Using SevenNet-0 in SevenNet, we searched among 10 crystals of space group I4_1/amd that contain oxygen for one whose maximum zone-centre phonon frequency without LO shift is 412.0 cm⁻¹, allowing a deviation of 20.0 cm⁻¹, and calculated the candidates one by one.

As a starting point, the mean nearest-neighbour distance of each candidate, obtained in earlier calculations, is given in the table below.

```
candidate  mean nearest-neighbour distance (Å)
SiO2                                    1.7675
HfO2                                    2.0703
ZnSnO2                                  2.0828
DyAgO2                                  2.3007
HfNbO4                                  2.1912
ZrO2                                    2.0993
BSbO4                                   1.5894
CaZnO2                                  2.1111
ZrSiO4                                  1.7283
TiO2                                    1.9518
```

Among crystals of space group I4_1/amd that contain oxygen, a larger mean nearest-neighbour distance has generally gone together with a lower maximum zone-centre phonon frequency without LO shift in earlier results, so the search was steered accordingly.

For TiO2, the first candidate, the maximum zone-centre phonon frequency without LO shift turned out to be 545.8 cm⁻¹. The result was too high. We therefore chose a candidate with a larger mean nearest-neighbour distance, ZrO2 with 2.0993 Å, and obtained 582.6 cm⁻¹. The calculation for ZrO2 did not follow the rule of thumb and led away from the target, so the mean nearest-neighbour distance cannot be the whole story. We pressed on with the remaining candidates. Since the value lay above the target, the next candidate was HfNbO4, which has a larger mean nearest-neighbour distance of 2.1912 Å, and its calculation returned 591.4 cm⁻¹. Contrary to the trend we had relied on, HfNbO4 moved the result away from the target, which tells us that more than the mean nearest-neighbour distance is at work. We went on with the search. With the value above the target, we moved to DyAgO2, whose mean nearest-neighbour distance of 2.3007 Å is larger, and found 400.2 cm⁻¹. The search therefore stopped with this crystal as the one being looked for.